The aim is to find, among 12 crystals of space group P3m1, one with a minimum optical phonon frequency of 60.2 cm⁻¹ (tolerance 5.0 cm⁻¹). Each candidate is calculated in turn with PBEsol in Quantum ESPRESSO 7.5.

The table lists the bulk modulus of each candidate, taken from earlier calculations.

```
candidate   bulk modulus (GPa)
Al5InP6                   82.5
MgCdSeS                   54.2
Zn2HgTe2Se                50.8
InB2AsP2                  95.5
TaNbC                    254.6
Hg3TeS2                   51.2
Al3BAs2P2                 87.5
TaNbN                    269.4
Al2GaSb3                  53.5
Al2InN3                  173.6
HfMoC                    223.9
Al2GaP2N                 103.5
```

For crystals of space group P3m1, earlier results mostly pair a higher bulk modulus with a higher minimum optical phonon frequency, and this guides the search.

1. For TaNbN, the first candidate, the result is 136.1 cm⁻¹.
2. Since the value is too high, we pick Al2GaP2N with its lower bulk modulus (103.5 GPa) and obtain 80.8 cm⁻¹.
3. Too high. Next is MgCdSeS, with the lower bulk modulus of 54.2 GPa, giving 46.9 cm⁻¹.
4. A linear estimate from the last two results points to a bulk modulus near 73.5 GPa, so we take Al5InP6 (82.5 GPa), the nearest remaining, and get 46.5 cm⁻¹.
5. Al5InP6 took the value further from the target despite its bulk modulus, so the rule of thumb has limits here. We continue. Since the value is too low, we pick InB2AsP2 with its higher bulk modulus (95.5 GPa) and obtain 58.9 cm⁻¹.

The result is within tolerance, so this is the crystal sought, and the search ends after five runs.